# A crystal with a target volume per atom among crystals of space group Pm

The question is which of 12 crystals of space group Pm has a volume per atom of 24.041 Å³, within 0.600 Å³. I calculated the volume per atom one candidate at a time with PBEsol in Quantum ESPRESSO. Here are the candidates with their known mean atomic mass:

| candidate | mean atomic mass (u) |
|---|---|
| NiPdPt2Si4 | 83 |
| Mg2HgTeSeS | 81 |
| PdPt3Si3Ge | 106 |
| TiNb5W2C4 | 77 |
| Al3GaO6 | 25 |
| Ba2Sc4ZrHfO12 | 46 |
| AlCd2Ni | 78 |
| ZnCd3Te2Se2 | 102 |
| ScIn3N4 | 56 |
| VPtSiGe | 87 |
| Ga3In5Sb5P3 | 93 |
| GaInAsP | 73 |

I chose the next candidate using a trend from earlier results: for crystals of space group Pm, a higher mean atomic mass mostly means a larger volume per atom.

1. First I calculated Mg2HgTeSeS and got 27.854 Å³.
2. With the value too high, the next candidate is GaInAsP, with a lower mean atomic mass (73 u). It yields 23.889 Å³.

This crystal is the one I was searching for.